Which of 13 crystals that contain magnesium has a density of states near the Fermi level of 0.8 states/eV per atom, within 0.1 states/eV per atom? The density of states near the Fermi level is calculated one candidate at a time with rSCAN in VASP 6.6.1.

The table below lists the mean nearest-neighbour distance of each candidate from earlier calculations.

```
candidate    structure  mean nearest-neighbour distance (Å)
Mg2InTl          F-43m                               3.1858
MgTl2C2          P-3m1                               2.3633
MgInAg2        Heusler                               2.8963
MgScAu2        Heusler                               2.8800
MgScZn2        Heusler                               2.8279
LaMg         CsCl type                               3.4394
Lu2MgC2          P-3m1                               2.4430
LaMg2      cubic Laves                               3.2829
MgTe2         P6_3/mmc                               2.8433
Mg3Sn       Cu3Au type                               3.1487
MgZnAg2        Heusler                               2.7784
Mg2AlTl          F-43m                               3.0753
MgCdAg2        Heusler                               2.8747
```

Among crystals that contain magnesium, earlier results link a larger mean nearest-neighbour distance to a higher density of states near the Fermi level in most cases. We use this to choose.

1. We start with MgTe2, which gives 0.1 states/eV per atom.
2. The result falls short of the target. We move to LaMg, with a larger mean nearest-neighbour distance of 3.4394 Å, and get 1.0 states/eV per atom.
3. A linear estimate from the last two results gives a mean nearest-neighbour distance of about 3.3069 Å. The closest remaining candidate is LaMg2 (3.2829 Å), which gives 0.8 states/eV per atom.

This is the crystal sought. The search ends after three runs.